We searched for the biaxial strain in the (100) plane that gave CdCu2SiTe4 (I-42m) a volume per atom of 26.232 Å³, within 0.050 Å³. The calculations used PBEsol in GPAW. The available settings were -4.5, -3, -1.5 and 0 %. No others could be used.

A first run at 0 % came out at 27.226 Å³. The current value was too high. The next step followed from the fact that stretching a crystal usually gives it more volume. We chose -3 %. It gave 26.552 Å³. The linear estimate from the last two runs was about -4.4 %. The nearest setting we could use was -4.5 %. There the value was 26.197 Å³. This was within the tolerance. The search stopped.